Which of 8 crystals of four elements has a degree of spin polarisation near the Fermi level of 99.89 %, within 0.50 %? The degree of spin polarisation near the Fermi level is calculated with r2SCAN in GPAW, one candidate at a time. Before these calculations, the structures had been relaxed with another method, PBE+D3(BJ). For all candidates the mean atomic mass is known beforehand. The table below gives it.

\begin{tabular}{lrr}
\hline
candidate & structure & mean atomic mass (u) \\
\hline
ReWSeS3 & P3m1 & 90.9 \\
ReMoSe2S2 & P-6m2 & 84.0 \\
ReWSe2S2 & P-6m2 & 98.7 \\
ReMoSeS3 & P3m1 & 76.2 \\
V2AsPS6 & Cm & 40.0 \\
VMoSeS3 & P3m1 & 53.7 \\
VSn2Se4S2 & C2/m & 74.3 \\
TiReSeS3 & P3m1 & 68.2 \\
\hline
\end{tabular}

Within crystals of four elements, the degree of spin polarisation near the Fermi level has mostly been lower where the mean atomic mass is higher, according to earlier results. This rule, limited to crystals of four elements, steers the choice of candidates.

First calculated is ReWSe2S2, and the result is 58.68 %. The result falls short, and the next choice is V2AsPS6, whose mean atomic mass of 40.0 u is lower. It yields 99.83 %. This crystal is the one that was looked for, so the search ends here.